SiGeO4 (P321) with the pressure varied to match a required band gap

For SiGeO4 (P321), the question was which pressure would bring the band gap to 4.84 eV, within 0.02 eV. Runs with r2SCAN in VASP 6.6.1 were made to settle it. The available settings were 0, 3, 6 and 9 GPa, and no calculations were made between or beyond them.

At 9 GPa, the first calculation gave 4.92 eV. With the first run at the end of the available range and its result too high, every remaining candidate lay on one side. We took 6 GPa next and obtained 4.85 eV. The result was close enough to 4.84 eV, within the tolerance, and the search stopped here.